### The strain along [110] under uniaxial stress that gives CdTe (zinc blende) a chosen uniaxial stress

This entry records a search for the strain along [110] under uniaxial stress at which CdTe (zinc blende) attains a uniaxial stress of 0.476 GPa to within 0.100 GPa, using r2SCAN in VASP 6.6.1. For this question the available runs cover -2.4, -1.2, +1.2 and +2.4 % only.

A first calculation at -1.2 % returns -0.484 GPa.

So far the result is too low. It is known that more stretching needs more tensile stress, so +2.4 % is the natural next step, and it gives 0.922 GPa.

A linear estimate from the last two results puts the target near +1.3 %, so the next run is at +1.2 %, the closest setting available, and gives 0.471 GPa.

With this the result falls inside the tolerance, so no further runs are needed.

The runs described above are listed in the table below in the order in which they were made.

```json
[
  {"strain (%)": -1.2, "uniaxial stress (GPa)": -0.484},
  {"strain (%)": 2.4, "uniaxial stress (GPa)": 0.922},
  {"strain (%)": 1.2, "uniaxial stress (GPa)": 0.471}
]
```